Target: a density of 5.006 g/cm³ for YScN2 (P3m1), with a tolerance of 0.010 g/cm³. We vary the biaxial strain in the (0001) plane and calculate each case with PET-MAD-S 1.6 in UPET 0.3.1. Any run has to use one of -1, 0, +1 and +2 %. Settings in between are not available.

At 0 % the result is 5.173 g/cm³. So far the result is too high. The physics helps here: stretching a crystal usually lowers its density. Following that, we run +1 % and obtain 5.092 g/cm³.

A linear estimate through the last two runs points to about +2.1 %. We run the nearest setting, +2 %, and obtain 5.013 g/cm³. The result matches 5.006 g/cm³ within the tolerance, which ends the search after three runs.